Which of 11 crystals that contain bromine has an effective electron mass of 0.53 mₑ, within 0.01 mₑ? Candidates are calculated one at a time with PBEsol using VASP. The table below lists the band gap of each candidate. These values come from earlier calculations.

```
candidate                   band gap (eV)
CsLi3Br4 (Pm-3m)                    2.949
CsCdBr3 (cubic perovskite)          0.683
Cs2SnPbBr6 (P4/m)                   0.961
Na2Li2AgBr2Cl3 (Imm2)               2.832
Cd3Br4F2 (I4/mmm)                   1.711
Ba2BrClF2 (P2_1/m)                  4.808
PbSbS2Br (C2/m)                     1.135
CsZnBr3 (P6_3/mmc)                  3.227
K4BrCl3 (R-3m)                      4.536
Na4AgBr2F3 (Immm)                   1.548
Ag2SnBr4Cl2 (I4/mmm)                0.895
```

Among crystals that contain bromine, a larger band gap usually goes with a larger effective electron mass. The search uses this to pick the next candidate.

1. The first candidate is Na2Li2AgBr2Cl3. Its effective electron mass comes out as 0.41 mₑ.
2. The value is too low. The next crystal, K4BrCl3, has a larger band gap of 4.536 eV. The result is 0.42 mₑ.
3. This is too low. So a crystal with a larger band gap is next: Ba2BrClF2, with 4.808 eV. It gives 0.53 mₑ.

The result is within the tolerance of the target. This crystal is the answer, found after three runs.